Which of 12 crystals of space group P4/mmm that contain oxygen has an elastic constant C33 of 269.24 GPa, within 9.00 GPa? To find out, we calculate the elastic constant C33 for one candidate after another with PBE in VASP 6.6.1.

The table below collects the formation energy for every candidate, taken from earlier calculations.

| candidate | formation energy (eV/atom) |
|---|---|
| SrCaGe2O6 | -2.174 |
| CaTiTeO2 | -1.934 |
| Na6IBrO2 | -1.359 |
| CaTiSeO2 | -2.309 |
| Ba2TiTaO6 | -3.013 |
| Sr2HfPbO6 | -2.482 |
| RbNaTa2O6 | -2.614 |
| Ca2ZrHfO6 | -3.207 |
| ZrHfGe2O6 | -2.125 |
| CaTiSO2 | -2.465 |
| Ca2NbAlO6 | -2.944 |
| Sr2GaSbO6 | -2.171 |

For crystals of space group P4/mmm that contain oxygen, earlier results suggest that the formation energy and the elastic constant C33 mostly move in opposite directions, so those with a higher formation energy tend to have a lower elastic constant C33. This guides the choice. The first candidate is CaTiTeO2, and its elastic constant C33 comes out as 119.65 GPa. Because the result is too low, we choose RbNaTa2O6 next, whose formation energy of -2.614 eV/atom is lower. Its value is 414.06 GPa. The linear estimate from the last two results is a formation energy of about -2.280 eV/atom, so we take CaTiSeO2, whose formation energy of -2.309 eV/atom is nearest among those left. It gives 141.55 GPa. A straight line through the last two results puts the target at a formation energy of about -2.452 eV/atom. Of the remaining candidates, CaTiSO2 comes nearest with -2.465 eV/atom, and it gives 163.05 GPa. Below target. A candidate with a lower formation energy is taken: Sr2HfPbO6, formation energy = -2.482 eV/atom, giving 265.95 GPa. Since the result agrees with the target value, 269.24 GPa, within the tolerance, this is the crystal we wanted.